For InN (wurtzite) I looked for the pressure that gives a volume per atom of 14.6 Å³, accepting a deviation of up to 0.1 Å³. The calculations were done with PBE in the unnamed plane-wave code. I can run the calculation at -2, -1, 0, 0.9, 2.1, 4.5, 15, 22.5 and 30 GPa and at no other setting.

A first calculation at 0 GPa yields 16.1 Å³.
The value so far is too high. Since pressure lowers the volume per atom, I moved to 2.1 GPa, which gave 15.8 Å³.
A linear estimate from the last two points puts the target near 10.50 GPa. I ran the closest setting, 15 GPa, and got 14.6 Å³.
The result is within tolerance of the target, so no further runs are needed. Total: three runs.

Below is a summary of each run mentioned so far, kept in the order they were made.

```
pressure (GPa)  volume per atom (Å³)
0                               16.1
2.1                             15.8
15                              14.6
```